How the biaxial strain in the (0001) plane controls the volume per atom of AlAu2PbO4 (P-6m2)

The task is to find the biaxial strain in the (0001) plane at which AlAu2PbO4 (P-6m2) has a volume per atom of 14.813 Å³, to within 0.030 Å³, using calculations with PBE in VASP. For this task, the runs have been set up at 0, +1, +2 and +3 % and at no other settings.

Our first run is at 0 %, and it comes out at 14.191 Å³. Our current result is too low, and we know that stretching a crystal usually gives it more volume. This tells us which side of the range to search, and the next run, with +2 %, gives 14.599 Å³. A straight line through the last two runs reaches the target at about +3.0 %. The nearest available setting is +3 %, and it gives 14.802 Å³. This result is within the tolerance, which completes the search.

Here are all the runs from this section, listed in the order they were carried out.

| strain (%) | volume per atom (Å³) |
|---|---|
| 0 | 14.191 |
| 2 | 14.599 |
| 3 | 14.802 |